# A search for minimum direct gap among crystals that contain indium

Among 10 crystals that contain indium, which one reaches a minimum direct gap of 0.8 eV, within 0.1 eV? Calculations with r2SCANh in VASP 6.6.1 go through them one at a time. For the record, PBE was used to relax the crystal structures before these values were calculated.

The table below gives the known mean atomic mass of each candidate.

```
candidate  structure  mean atomic mass (u)
InBN2           P3m1                 38.41
In3AsP2         Imm2                 80.22
In2AsP          P3m1                 83.88
Sc2InN3        P-3m1                 41.13
AlIn3P4        P-43m                 61.92
AlIn3As4       P-43m                 83.89
In4AsP3         Amm2                 78.39
InSb        wurtzite                118.29
AlIn3N4         Cmmm                 53.43
Sc2GaInO6      P-3m1                 37.04
```

In earlier results for crystals that contain indium, a smaller minimum direct gap mostly came with a higher mean atomic mass, so the mean atomic mass serves as a guide. For the first candidate, In4AsP3, the calculated minimum direct gap is 1.0 eV. Above target. Next is In2AsP, chosen for its higher mean atomic mass (83.88 u), and it gives 0.8 eV. That matches 0.8 eV closely enough, so this crystal is the one.